### Target volume per atom of Na (Pm-3n) and the corresponding share of Na replaced by W

A volume per atom of 29.116 Å³, within 1.000 Å³, was sought for Na (Pm-3n) by varying the share of Na replaced by W. All runs were performed with PBE in GPAW. Only the values 0, 12.5, 62.5, 87.5 and 100 % can be sampled in the calculations.

The first run, at 0 %, gave 37.411 Å³. With the first run placed at the end of the range and its value found to be too high, the settings on one side were excluded. The calculation at 12.5 % followed and gave 29.276 Å³. The value agrees with the target of 29.116 Å³ within the tolerance, and the search was therefore stopped after two runs.